To find a crystal among 11 films with (11-20) faces that contain oxygen with an electron affinity of 4.221 eV, within 0.200 eV, the candidates were calculated one by one with PBEsol, using VASP. The table below lists the band gap of the candidates, as obtained in earlier calculations.

| candidate | crystal structure | film | band gap (eV) |
|---|---|---|---|
| BaMgC2O6(11-20) | R-3m | 5.0 Å | 4.1 |
| La3YO6(11-20) | P3m1 | 7.7 Å | 2.9 |
| MgAlInO4(11-20) | R3m | 6.6 Å | 1.9 |
| ZnSiO3(11-20) | R3m | 7.8 Å | 2.7 |
| CaSb2O6(11-20) | P-31m | 10.5 Å | 1.8 |
| ZnGaTlO4(11-20) | R3m | 6.8 Å | 0.6 |
| K2SBr2O5(11-20) | – | 12 Å, S at the surface | 3.1 |
| YScO3(11-20) | R3c | 8.3 Å | 3.6 |
| LaLuY2O6(11-20) | P3m1 | 7.4 Å | 2.8 |
| MgScGaO4(11-20) | R3m | 8.2 Å | 3.0 |
| MgSiO3(11-20) | R3c | 4.8 Å | 3.3 |

Earlier results for films with (11-20) faces that contain oxygen showed that those with a larger band gap mostly had a smaller electron affinity, and this guided the choice of candidates. The search began with BaMgC2O6(11-20), which gave 2.462 eV. The value fell short of the target, and La3YO6(11-20), whose band gap of 2.9 eV was smaller, was calculated next. It gave 1.249 eV. Against the rule of thumb, the result for La3YO6(11-20) lay further from the target than before. The band gap therefore did not account for everything, and the search proceeded. As the result lay below the target, ZnGaTlO4(11-20) was taken next for its smaller band gap of 0.6 eV, and it gave 5.417 eV. The result was too high. A candidate with a larger band gap was therefore chosen, CaSb2O6(11-20) at 1.8 eV, and it gave 5.400 eV. As the result lay above the target, ZnSiO3(11-20) was taken next for its larger band gap of 2.7 eV, and it gave 4.352 eV. It was thus the crystal the search had aimed at, and no further candidates were examined.